Finding the strain along [0001] under uniaxial stress that gives ScInN2 (P-3m1) the wanted band gap

Calculations with GPAW at the LDA level are employed to determine the strain along [0001] under uniaxial stress at which the band gap of ScInN2 (P-3m1) equals 0.48 eV within 0.01 eV. All crystals were first relaxed at the PBE level, and these structures were then used throughout. In practice this question can only be addressed at -2.4, -1.2, 0, +1.2 and +2.4 %, since these are the only settings at which runs are possible.

The search begins at 0 %, where the result is 0.60 eV.

Being too high, the value calls for a second run to find the direction, and at +2.4 % this yields 0.48 eV. This value is within the tolerance of the target, so no further runs were needed, and the search was complete after two runs.